**Finding a target surface energy among films with (0001) faces that contain platinum**

The goal is a crystal with a surface energy of 1.407 J/m². A deviation of up to 0.070 J/m² is accepted. There are 11 films with (0001) faces that contain platinum to choose from. We calculate them one by one with PET-OMat-S in UPET. Earlier calculations give the mean nearest-neighbour distance of each candidate. The table lists these values.

```
candidate       crystal structure    film  mean nearest-neighbour distance (Å)
Pt2Si3(0001)             P6_3/mmc  12.1 Å                                 2.45
Fe2Ni9Pt(0001)              P-3m1   6.2 Å                                 2.51
Al3Pt2(0001)                P-3m1  15.7 Å                                 2.55
Mn3Pt(0001)              P6_3/mmc   8.0 Å                                 2.46
Pd2Pt7(0001)                P-31m  20.3 Å                                 2.78
Pt2Rh(0001)             CdI2 type  13.6 Å                                 2.73
Pt2Bi3Sb(0001)                R-3   4.0 Å                                 2.89
In2Pt3(0001)             P6_3/mmc   6.9 Å                                 2.75
PdPt3Bi8(0001)                R-3   3.9 Å                                 2.95
Pt2Sn3(0001)             P6_3/mmc   6.5 Å                                 2.73
Mg2PtSn(0001)            P6_3/mmc  12.6 Å                                 2.74
```

Earlier work on films with (0001) faces that contain platinum shows a trend. A larger mean nearest-neighbour distance mostly comes with a lower surface energy. The next candidate is chosen with this in mind.

The first candidate is Mg2PtSn(0001). Its surface energy comes out at 0.844 J/m².

Since the result is too low, Al3Pt2(0001) comes next. Its mean nearest-neighbour distance of 2.55 Å is smaller. The calculation gives 1.367 J/m².

This meets the target of 1.407 J/m², so the search ends here.